### Finding a target maximum zone-centre phonon frequency without LO shift within crystals that contain titanium

Among 13 crystals that contain titanium, I search for a maximum zone-centre phonon frequency without LO shift of 157.2 cm⁻¹ within 20.0 cm⁻¹, using MACE-MPA-0 in MACE for one candidate after another.

Each candidate's mean atomic mass is known beforehand and appears below.

```
candidate,structure,mean atomic mass (u)
TiCdH2O4,Pm,28.3
Ti2CuPd,Pmm2,66.4
Hf2TiNbO8,Cmmm,52.1
TiMoC2,P4/mmm,42.0
TiInF4,P-43m,39.8
TiPbSe3,Amm2,98.4
Ba2TiPbO6,Pmm2,62.6
TiTaAl9W,Fmm2,54.6
Ti4Al2PC,P-3m1,36.1
TiW,Cmme,115.9
Zr2TiMoSi4,Pm,54.8
TiNbAlO6,P4_2nm,29.3
Hf2TiPb3O9,P4/mmm,78.0
```

I chose candidates with this in mind: among crystals that contain titanium, earlier results show that the maximum zone-centre phonon frequency without LO shift is mostly lower where the mean atomic mass is higher.

The first candidate is TiMoC2, with a maximum zone-centre phonon frequency without LO shift of 511.0 cm⁻¹. Since the value is above the target, I choose Zr2TiMoSi4, whose mean atomic mass is higher at 54.8 u. Its result is 377.6 cm⁻¹. A straight line through the last two results puts the target at a mean atomic mass of about 75.9 u. Of the remaining candidates, Hf2TiPb3O9 comes nearest (78.0 u), and it gives 775.0 cm⁻¹. Contrary to the rule of thumb, Hf2TiPb3O9 took the value further from the target. The mean atomic mass clearly does not decide everything, and I go on. Since the value is above the target, I choose TiPbSe3, whose mean atomic mass is higher at 98.4 u. Its result is 235.8 cm⁻¹. That is too high, so I take a crystal with a higher mean atomic mass next: TiW, with 115.9 u. It gives 171.0 cm⁻¹. With this result, the search is complete. This is the crystal I was after.